Our question concerns Ir (fcc): which shear strain between [001] and [110] yields a mean nearest-neighbour distance of 2.7327 Å within 0.0030 Å? We proceed by running RPBE calculations in SIESTA. Calculations are available only at 0, +1.8, +3.6 and +5.4 %, so the answer has to be one of these settings.

The search opens with a run at 0 %, which gives 2.7504 Å. Starting from the end of the range gave a value that was too high. That leaves settings on one side only. With +3.6 % the result is 2.7158 Å.

A linear estimate based on the last two results gives about +1.8 %. The closest setting available is +1.8 %, and there the result is 2.7332 Å. The result is therefore acceptable and no further runs are needed.